Which of 14 crystals that contain titanium has a density of 3.87 g/cm³, within 0.20 g/cm³? The density is calculated with PBE in VASP, one candidate at a time. Below, each candidate is listed with its mean atomic mass, which is known beforehand.

| candidate | structure | mean atomic mass (u) |
|---|---|---|
| Ti3Si2 | P6_3/m | 39.95 |
| Ti3Br | R3m | 55.88 |
| ZrTi2B3 | P6/mmm | 36.56 |
| Ti3Se | P6_3/mmc | 55.64 |
| TiO2 | I4/m | 26.62 |
| TiBrF3 | cubic perovskite | 36.95 |
| Ti3Ta5 | Cmmm | 131.04 |
| Zr2Ti | P6_3/mmc | 76.77 |
| Na3Ti2O | P4/mmm | 30.12 |
| Ti4W | Pm-3m | 75.06 |
| Ti4B | I-43m | 40.46 |
| Mg3TiN | Pm-3m | 26.96 |
| TiPd | P4/mmm | 77.14 |
| TiH3Br | R32 | 26.16 |

In crystals that contain titanium, as earlier results show, the density is mostly higher where the mean atomic mass is higher. This points to which candidate to take.

The search starts with TiO2, which gives 3.64 g/cm³.

The result is below the target. We therefore turn to a crystal with a higher mean atomic mass, namely Na3Ti2O (30.12 u), and obtain 2.15 g/cm³.

The result for Na3Ti2O moved away from the target, against the rule of thumb, so the mean atomic mass is not all that counts. The search continues. Since the value is too low, we choose Ti3Br, whose mean atomic mass is higher, at 55.88 u. Its result is 5.44 g/cm³.

A straight line through the last two results puts the target at a mean atomic mass of about 43.59 u. Among the remaining candidates, Ti4B comes nearest, with 40.46 u, and gives 4.25 g/cm³.

From a straight line through the two latest results, we expect the target near a mean atomic mass of 35.54 u. The nearest remaining candidate is ZrTi2B3, with 36.56 u, which gives 3.95 g/cm³.

Since this result lies within the tolerance, this crystal is the one sought.